### Controlling the change in volume per atom of ZrMn4Al8 (I4/mmm) with the pressure

To find the pressure at which ZrMn4Al8 (I4/mmm) has a change in volume per atom of -4.533 % (within 0.200 %), I ran r2SCAN calculations in VASP. The set of possible settings is fixed: 2, 4, 6 and 8 GPa.

The first run is at 2 GPa and gives -1.227 %. The first result, taken at the outermost setting, exceeded the target. The search can only move one way from there, so 6 GPa followed, giving -3.464 %. From the last two runs, a linear estimate lands at about 7.9 GPa. At 8 GPa, the closest setting available, the result is -4.496 %. With this result inside the tolerance, the search is complete after three runs.